**Screening crystals of three elements for a set value of band gap**

Using B3LYP in VASP, we calculate the band gap of 10 crystals of three elements one by one until one reaches 2.29 eV within 0.08 eV. The crystal structures were relaxed beforehand with HSE06. Known mean atomic masses of the candidates:

| candidate | mean atomic mass (u) |
|---|---|
| AlCuTe2 (I-42d) | 86.43 |
| ZnSnP2 (I-42d) | 61.51 |
| CuBSe2 (I-42d) | 58.07 |
| CuBS2 (I-42d) | 34.62 |
| Ga8Sb7P (P3m1) | 90.07 |
| In2TeS4 (I4/m) | 69.35 |
| Ga2SbP (Pmc2_1) | 73.05 |
| ZnSiAs2 (I-42d) | 60.83 |
| GaCuO2 (R-3m) | 41.32 |
| MgCN2 (R-3m) | 16.08 |

In earlier results for crystals of three elements, the band gap is mostly smaller where the mean atomic mass is higher. This is used to pick candidates.

Ga8Sb7P comes first and gives 0.76 eV.

This is too low, so next is a crystal with a lower mean atomic mass: ZnSnP2, with 61.51 u. It gives 1.94 eV.

A straight line through the last two results meets the target at a mean atomic mass of about 53.04 u, so we calculate CuBSe2, the nearest remaining at 58.07 u, and get 2.94 eV.

The result is above the target, so the next candidate has a higher mean atomic mass. ZnSiAs2, at 60.83 u, gives 2.28 eV.

That matches the target of 2.29 eV, so this crystal is the one sought. The search ends after four runs.